The task is to find, among 12 point defects in crystals that contain tungsten, a crystal whose substitution energy is -0.907 eV, with a tolerance of 0.100 eV. Each candidate is calculated in turn using rVV10 in the unnamed plane-wave code. The table below lists the change in volume per atom of each candidate, taken from earlier calculations.

| candidate | crystal structure | defect | change in volume (%) |
|---|---|---|---|
| W3MoTe4Se4 | Pm | Cl-doped, cell of 24 atoms | -1.479 |
| ReW3SeS7 | P3m1 | Te-doped, cell of 36 atoms | 2.040 |
| NbWS4 | P-6m2 | Sb-doped, cell of 24 atoms | 3.107 |
| Ta2W2TeS7 | P3m1 | P-doped, cell of 36 atoms | -0.041 |
| WMoTe2Se2 | P3m1 | Bi-doped, cell of 48 atoms | 1.008 |
| WMoS4 | P-6m2 | As-doped, cell of 24 atoms | 0.263 |
| W2Mo2Te7Se | Pm | Sb-doped, cell of 24 atoms | -1.275 |
| TaWO4 | P-6m2 | V-doped, cell of 24 atoms | -1.798 |
| NbWSe4 | P-6m2 | Mo-doped, cell of 24 atoms | 0.021 |
| WMo3S8 | P-6m2 | Se-doped, cell of 36 atoms | 0.673 |
| WTe2 | P6_3/mmc | Cl-doped, cell of 24 atoms | -1.328 |
| W3MoS8 | P-6m2 | V-doped, cell of 48 atoms | -0.471 |

The choice is guided by earlier results for point defects in crystals that contain tungsten, in which those with a larger change in volume per atom mostly have a higher substitution energy as well. The first candidate is Se-doped WMo3S8, whose substitution energy comes out as 0.674 eV. Since the value exceeds the target, the next candidate should have a smaller change in volume per atom. This is V-doped W3MoS8, at -0.471 %, which yields -0.032 eV. As the result lies above the target, the next choice is Sb-doped W2Mo2Te7Se, with a smaller change in volume per atom of -1.275 %. It gives 0.736 eV. This goes against the rule of thumb: Sb-doped W2Mo2Te7Se lies further from the target than before. Change in volume per atom is therefore not all that matters, and we carry on. As the result lies above the target, the next choice is Cl-doped W3MoTe4Se4, with a smaller change in volume per atom of -1.479 %. It gives -0.907 eV. The result fits the target, so this is the crystal in question. In all, four runs were made.